## Screening of crystals of space group R-3m for a target longitudinal speed of sound

Target: a longitudinal speed of sound of 3.04 km/s, within 0.20 km/s, among 11 crystals of space group R-3m. Each candidate is calculated in turn with PET-OMAD-S in UPET.

Earlier calculations give the following values of mean nearest-neighbour distance for the candidates.

| candidate | mean nearest-neighbour distance (Å) |
|---|---|
| TaAl2B6 | 1.95 |
| LiAlO2 | 1.96 |
| SiGe3Sn2N8 | 1.97 |
| Cs4HgP2 | 3.05 |
| Rh | 2.66 |
| NaScSe2 | 2.77 |
| CuAg | 2.68 |
| MgHfBi2 | 2.98 |
| Ir | 2.70 |
| Zr2AlRh4Pb | 2.64 |
| YSc3P4 | 2.66 |

Previous results for crystals of space group R-3m indicate that a larger mean nearest-neighbour distance mostly comes with a lower longitudinal speed of sound. Candidates were chosen with this in mind.

1. The search starts with SiGe3Sn2N8, for which a longitudinal speed of sound of 7.78 km/s is obtained.
2. Since the last value exceeds the target, a candidate with a larger mean nearest-neighbour distance is chosen. NaScSe2 (2.77 Å) gives 4.42 km/s.
3. Too high. Next comes Cs4HgP2, whose mean nearest-neighbour distance is larger (3.05 Å). Result: 2.29 km/s.
4. A straight line through the last two results puts the target at a mean nearest-neighbour distance of about 2.95 Å. Of those left, MgHfBi2 comes nearest (2.98 Å) and gives 2.97 km/s.

The target of 3.04 km/s is met by this crystal. The search is complete after four runs.